Matching the volume per atom of TiSiO4 (Cmmm) to a target through the strain along [001] under uniaxial stress

Question: which strain along [001] under uniaxial stress gives TiSiO4 (Cmmm) a volume per atom of 9.471 Å³, to within 0.008 Å³? Runs with LAMMPS at the rigid-ion Morse level settle it. The calculations are limited to 0, +1.5, +3 and +4.5 %.

At 0 %, the starting value is 9.369 Å³. The value so far is too low. Since stretching a crystal usually gives it more volume, the next setting is +3 %, which gives 9.475 Å³. This lies close enough to the target of 9.471 Å³, and the search is complete after two runs. By interpolation, the value 9.471 Å³ itself lies at about +2.89 %.